We searched 17 gold-doped crystals for a substitution energy of -1.151 eV within 0.090 eV, running PET-OMAD-S in UPET on one candidate at a time. The distance to the site's neighbours of each candidate was known from earlier calculations:

```
candidate   crystal structure                                                                defect  mean distance to neighbours (Å)
ZrTi2PtSi4                 Pm                                            Au-doped, cell of 32 atoms                            2.679
Ti2Ag                  I4/mmm                                            Au-doped, cell of 27 atoms                            2.883
ZnTe                 wurtzite                                            Au-doped, cell of 36 atoms                            2.685
NiPt4Si5                 P3m1                                            Au-doped, cell of 30 atoms                            2.611
Mg2GaAgS4              Pmn2_1                                            Au-doped, cell of 32 atoms                            2.491
Ag2SiTe3               Cmc2_1                                            Au-doped, cell of 36 atoms                            2.718
Ag5Pb2O6                P-31m                                            Au-doped, cell of 26 atoms                            2.324
AgW4                   I4/mmm                                            Au-doped, cell of 25 atoms                            2.956
PdPt                     R-3m                                            Au-doped, cell of 32 atoms                            2.770
Mg2HgTe2Se              I-4m2                                            Au-doped, cell of 30 atoms                            2.697
LaRu2Si2               I4/mmm                                            Au-doped, cell of 25 atoms                            2.509
CuSbS2                   Pnma                                            Au-doped, cell of 32 atoms                            2.350
LaZnAgAs2                P3m1                                            Au-doped, cell of 30 atoms                            2.627
Zr3Tl                   Pm-3n                                            Au-doped, cell of 32 atoms                            3.051
GeTe                      R3m  Au-doped, −1.5% biaxial strain in the (0001) plane, cell of 32 atoms                            2.925
Mg                        fcc                                            Au-doped, cell of 27 atoms                            3.059
ZnS                       R3m                                            Au-doped, cell of 30 atoms                            2.420
```

The choice was guided by earlier results for gold-doped crystals: a larger distance to the site's neighbours mostly went with a lower substitution energy.

For the first candidate, Au-doped GeTe, the substitution energy came out as 0.309 eV.

Since the result was too high, we chose Au-doped Mg, with a larger distance to the site's neighbours of 3.059 Å. It gave -1.109 eV.

It met the target of -1.151 eV, so no further crystals were examined.